Among 11 crystals that contain niobium, the aim was to find one whose maximum zone-centre phonon frequency without LO shift is 240.21 cm⁻¹, give or take 20.00 cm⁻¹. Each candidate was calculated in turn with LDA, using the unnamed code. From earlier calculations, the volume per atom of each candidate is as follows:

| candidate | structure | volume per atom (Å³) |
|---|---|---|
| Sr2TiNbO6 | P4/mmm | 12.069 |
| KNaTaNbO6 | R3 | 12.086 |
| Nb3Sb | Pm-3n | 17.602 |
| KNbO3 | R3m | 12.434 |
| SrNbSbS6 | P312 | 24.064 |
| TiTaNbC3 | P3m1 | 10.446 |
| YNbSiGeS8 | I-4m2 | 20.970 |
| NbS | NiAs type | 14.883 |
| Nb2W | CdI2 type | 16.416 |
| NbAs | I4_1md | 16.838 |
| NbPt3 | Cu3Au type | 15.147 |

Within crystals that contain niobium, earlier results point to a lower maximum zone-centre phonon frequency without LO shift for those with a larger volume per atom in most cases, so I used that as a guide.

1. First up was KNbO3, at 562.65 cm⁻¹.
2. Since the result is above the target, I picked NbAs, whose volume per atom is larger, at 16.838 Å³. It came out at 275.79 cm⁻¹.
3. Fitting a straight line to the last two results gives a volume per atom of 17.384 Å³ or so for the target. Among the rest, Nb3Sb is closest at 17.602 Å³, and its value came to 248.71 cm⁻¹.

This crystal fits the target, so no further candidates needed checking.